Which biaxial strain in the (0001) plane brings the mean nearest-neighbour distance of Al2O3 (R-3c) to 1.8805 Å, within 0.0008 Å, can be answered with PBE+D3(BJ) calculations in GPAW 26.7.0, and that is what was done here. The calculations can only be done at -0.5, 0, +0.5 and +1 %, not at values in between.

Starting at 0 %, the calculation yields 1.8689 Å. Because stretching a crystal usually moves its atoms apart, a result that is too low points toward +0.5 %. Running that setting gives 1.8745 Å. A straight line through the last two runs reaches the target at about +1.04 %. The nearest available setting is +1 %, which gives 1.8801 Å. That falls within the tolerance, so no further runs are needed.

To keep track of everything, I have put all the runs in one table, in the order they were done.

```json
[
  {"strain (%)": 0, "mean nearest-neighbour distance (Å)": 1.8689},
  {"strain (%)": 0.5, "mean nearest-neighbour distance (Å)": 1.8745},
  {"strain (%)": 1, "mean nearest-neighbour distance (Å)": 1.8801}
]
```